## Search among crystals that contain oxygen for a target mean nearest-neighbour distance

The aim is to find, among 10 crystals that contain oxygen, a crystal whose mean nearest-neighbour distance is 2.0103 Å within 0.0200 Å. Each candidate is calculated in turn with PET-OMat-S+D3(BJ) in UPET 0.3.1. Below, each candidate is listed with its known mean atomic mass.

| candidate | mean atomic mass (u) |
|---|---|
| Ti3GeO8 (P312) | 29 |
| YBi2ClO4 (P4/mmm) | 76 |
| NdIO (P4/nmm) | 96 |
| TaNO (P2_1/c) | 70 |
| CdSnO3 (Pnma) | 56 |
| VOF3 (Pnc2) | 25 |
| ZrSO (P2_13) | 46 |
| ZrO2 (C2/m) | 41 |
| BaPbO3 (Imma) | 79 |
| Sr2NbGaO6 (Fm-3m) | 43 |

The choice of candidates is guided by earlier results for crystals that contain oxygen. In these, the mean nearest-neighbour distance is mostly larger when the mean atomic mass is higher.

1. For Sr2NbGaO6, the first candidate, the mean nearest-neighbour distance is 2.1484 Å.
2. Too high a result calls for a lower mean atomic mass. The candidate Ti3GeO8, at 29 u, gives 1.7888 Å.
3. A linear estimate from the last two results places the target near a mean atomic mass of 38 u. The closest remaining candidate is ZrO2, at 41 u, which gives 2.0084 Å.

This crystal meets the target within the tolerance. The search is complete.